Calculations with r2SCAN in GPAW are used to identify which of 11 films that contain indium has an ionisation energy of 5.24 eV, within 0.06 eV. The candidates are treated one at a time.

For each candidate, the band gap has been obtained in earlier calculations. These values are as follows.

```
candidate        crystal structure    film  band gap (eV)
InAgSe2(11-20)                R-3m   3.9 Å           2.74
AlIn2SbAs2(010)               Imm2   4.3 Å           1.30
In2SbAs(11-20)                P3m1   8.9 Å           1.24
InAs(110)              zinc blende  10.7 Å           0.95
Ga3In2As5(010)                  Cm   8.2 Å           1.36
In3SbAs2(100)                I-4m2   8.8 Å           0.92
InI(001)                      Cmcm  11.7 Å           2.05
GaInS3(11-20)                  R3c   9.5 Å           1.49
InBiTe2(11-20)                R-3m   4.5 Å           0.74
Sc2InN3(10-10)               P-3m1  11.1 Å           0.44
Ga3In2Sb5(100)                Imm2   4.4 Å           1.25
```

Among films that contain indium, a larger band gap has mostly gone with a higher ionisation energy in earlier results, and the search makes use of this.

The first candidate is InBiTe2(11-20), whose ionisation energy comes out as 4.58 eV. Since the value is too low, a candidate with a larger band gap follows, namely Ga3In2Sb5(100) with 1.25 eV. The calculation gives 5.07 eV. A straight line through the last two results puts the target at a band gap of about 1.43 eV. Of those left, GaInS3(11-20) comes nearest (1.49 eV), and it gives 6.79 eV. This is too high, so a crystal with a smaller band gap is taken next: AlIn2SbAs2(010), whose band gap is 1.30 eV. It gives 4.92 eV. A straight line through the last two results puts the target at a band gap of about 1.33 eV. Of the remaining candidates, Ga3In2As5(010) comes nearest (1.36 eV), and it gives 5.20 eV. Having reached the target after five runs, the search ends with this crystal.